Exercise: at which strain along [001] under uniaxial stress does the volume per atom of SiGe9Sn2 (Cm) reach 23.815 Å³, within 0.010 Å³? We answer this with LDA calculations in the unnamed code. Consider only -0.75, 0, +0.75 and +1.5 %, since runs at any other setting are not possible here.

A first calculation at 0 % gives 23.724 Å³.

With the value too low, the next setting is chosen on the side indicated by the fact that stretching a crystal usually gives it more volume. This is +0.75 %, and the result is 23.818 Å³. This meets the target of 23.815 Å³ within the tolerance. The search ends after two runs.